# Target maximum zone-centre phonon frequency without LO shift of Si (I4_1/amd) and the corresponding strain along [110] under uniaxial stress

Calculations with PET-OMAD-S in UPET were used to find the strain along [110] under uniaxial stress at which Si (I4_1/amd) attains a maximum zone-centre phonon frequency without LO shift of 328.61 cm⁻¹, within 2.00 cm⁻¹. Results can be obtained at -2.4, -1.2, 0, +1.2 and +2.4 %, and at no other settings.

A first run was made at +1.2 % and gave 334.99 cm⁻¹. The result exceeds the target. Since one run cannot indicate the direction, a further run was made at +2.4 %, which yielded 327.71 cm⁻¹. As this falls within the tolerance, no further settings were examined.